At which biaxial strain in its plane does the mean nearest-neighbour distance of Al2NCl (single layer) equal 1.968 Å, within 0.001 Å? Calculations with PBE in GPAW settle it. Settings are fixed in advance. They are 0, +0.75, +1.5 and +3 %, and runs are possible at these only.

The search starts at 0 %. The result is 1.953 Å. So far the result is too low. Since stretching a crystal usually moves its atoms apart, the search moves to +1.5 %. That run gives 1.960 Å.

The last two runs suggest, on a straight line, a setting of about +3.21 %. The nearest available one is +3 %. At +3 %, the value is 1.969 Å. The target is met. The search ends here, after three runs.